# The Debye temperature of crystals of two elements and the closest match to a target

Among 9 crystals of two elements, which one reaches a Debye temperature of 216 K within 10 K? MS2 calculations in VASP 6.6.1 test one candidate at a time. The mean nearest-neighbour distance of each candidate is known from earlier calculations and is listed below.

| candidate | structure | mean nearest-neighbour distance (Å) |
|---|---|---|
| AlRh | CsCl type | 2.575 |
| GaAs | zinc blende | 2.444 |
| TaC | rock salt | 2.224 |
| HfN | rock salt | 2.248 |
| SnSb | rock salt | 3.036 |
| InSb | zinc blende | 2.825 |
| PbS | rock salt | 2.964 |
| TaN | rock salt | 2.193 |
| ScN | rock salt | 2.249 |

Among crystals of two elements, a larger mean nearest-neighbour distance has mostly gone with a lower Debye temperature in earlier results, and the search uses this as a guide.

Starting with HfN, the result is 506 K. Too high, so the search moves to a larger mean nearest-neighbour distance. The choice is AlRh, with 2.575 Å, which gives 506 K. This is too high, so the next candidate has a larger mean nearest-neighbour distance: PbS, at 2.964 Å. It gives 233 K. The last two results, joined by a straight line, call for a mean nearest-neighbour distance near 2.988 Å. Among those left, SnSb (3.036 Å) is closest. It gives 223 K. Its result meets the target of 216 K within the tolerance, and the search among the crystals ends.